The question here is which of 14 crystals that contain tantalum reaches a density of 7.40 g/cm³, within 0.10 g/cm³. Candidates are calculated one after the other with SevenNet-0+D3(BJ), using SevenNet.

The following table shows the mean atomic mass of all candidates, known in advance.

| candidate | mean atomic mass (u) |
|---|---|
| Ta2VSbO10 (Pm) | 50 |
| BaTaNO2 (P4mm) | 73 |
| TaAgO3 (Fd-3m) | 67 |
| YTaO4 (P2_1/c) | 56 |
| TaPbSbO6 (F-43m) | 67 |
| TaAlO4 (Pbcn) | 45 |
| ZrTa2CdO8 (Cm) | 58 |
| KTaO3 (R-3) | 54 |
| K2TaNbO6 (Fm-3m) | 45 |
| TaIn2SbO8 (Cm) | 55 |
| KLiTaNbS6 (R3) | 51 |
| Y2TaNbO8 (P-1) | 48 |
| LuTaO4 (P2_1) | 70 |
| TaCuO3 (R-3c) | 58 |

The choice of candidates is guided by earlier results for crystals that contain tantalum. In these, a higher mean atomic mass has mostly come with a higher density. For the first candidate, YTaO4, the calculation gives 6.97 g/cm³. To bring the result up, the search picks a crystal with a higher mean atomic mass: ZrTa2CdO8 (58 u). It gives 7.31 g/cm³. This crystal meets the target of 7.40 g/cm³, which ends the search.